The question here is which pressure brings the change in volume per atom of GaIn2As2N (P3m1) to -4.82 %, within 0.30 %. We answer it with PBE calculations in VASP. Only 1.5, 3, 4.5 and 6 GPa are available as settings for the runs.

At 1.5 GPa, the first calculation comes out at -2.56 %. The opening run sat at one end of the range of settings, and its value was too high. With only one direction left to explore, we move to 3 GPa, which produces -4.80 %. With this result inside the tolerance, the search is complete after two runs.